### Target effective electron mass within a set of crystals that contain iodine

Among 9 crystals that contain iodine, one is sought whose effective electron mass equals 0.238 mₑ to within 0.020 mₑ. Calculations with PBE in CP2K are made for a single candidate at a time. The minimum direct gap of each candidate is known from earlier calculations and is listed below.

```
candidate,minimum direct gap (eV)
PbBIF4 (F-43m),2.806
Hg2As3I (C2/c),0.710
Sr2H3I (P-3m1),2.862
Zn2As3I (C2/c),1.175
CsSrI3 (P1),3.867
CsPbICl2 (Pmmm),2.914
Cd2As3I (C2/c),1.076
LiIO4 (I4_1/a),2.465
Sr2I2O (Cmmm),2.652
```

In earlier work on crystals that contain iodine, those with a larger minimum direct gap were mostly found to have a larger effective electron mass. Candidates are picked with this in mind.

Starting with CsPbICl2 gives an effective electron mass of 0.664 mₑ. Since the result is above the target, Zn2As3I is chosen next for its smaller minimum direct gap of 1.175 eV. Its result is 0.241 mₑ. The result is within tolerance of the target, which identifies this as the crystal sought.